Problem: from 15 crystals of four elements, find a crystal with a Young's modulus of 87.12 GPa (tolerance 5.00 GPa). The Young's modulus is computed with SevenNet-0 in SevenNet 0.13.0 for one candidate at a time.

For each candidate, the table lists the mean nearest-neighbour distance obtained in earlier calculations.

| candidate | mean nearest-neighbour distance (Å) |
|---|---|
| Al3CoNi3Pt (Pm) | 2.4701 |
| Al5Ni3CuRh (P4mm) | 2.5156 |
| SrHf2PbO6 (Amm2) | 2.1681 |
| Co2NiPtSi4 (Pm) | 2.3055 |
| Sr2HfNbO6 (P2_1/c) | 2.1724 |
| NiCu4AgSn2 (Pm) | 2.6374 |
| Ca2Eu2As2O (I4/mmm) | 2.6480 |
| Sc2SnPbO6 (R3) | 2.1168 |
| La4InGe4Sn (P4/m) | 2.8976 |
| SiGeSn2O8 (I-4m2) | 1.7750 |
| Mn3Co4WP4 (Pm) | 2.2490 |
| ZrHfNb2W2 (Imm2) | 2.8592 |
| TiNbWN3 (P3m1) | 2.1318 |
| Zr4AlGeC2 (P-6m2) | 2.4808 |
| YScNb2O8 (P2) | 1.9815 |

For crystals of four elements, earlier results suggest that a larger mean nearest-neighbour distance usually comes with a lower Young's modulus, so the choice follows that trend.

The calculation for SiGeSn2O8, the first candidate, gives a Young's modulus of 204.27 GPa. The value is too high. Moving to a larger mean nearest-neighbour distance, we calculate Al5Ni3CuRh, whose mean nearest-neighbour distance is 2.5156 Å, and obtain 88.67 GPa. The search ends here after two runs: this crystal meets the target.